**Share of O replaced by S as a handle on the volume per atom of Na2O (antifluorite)**

We look for the share of O replaced by S at which Na2O (antifluorite) has a volume per atom of 20.689 Å³, within 0.400 Å³, using PBEsol in VASP. Keep in mind that runs can be done only at 0, 25, 75 and 100 %.

Starting at 25 %, we get 16.256 Å³. We are below the target and cannot yet tell which way to move, so we run at 0 %. The result is 14.088 Å³. From the last two runs, a linear estimate places the target at about 76 %. At 75 %, the nearest available setting, we obtain 20.638 Å³. This is within the tolerance, so the search ends here.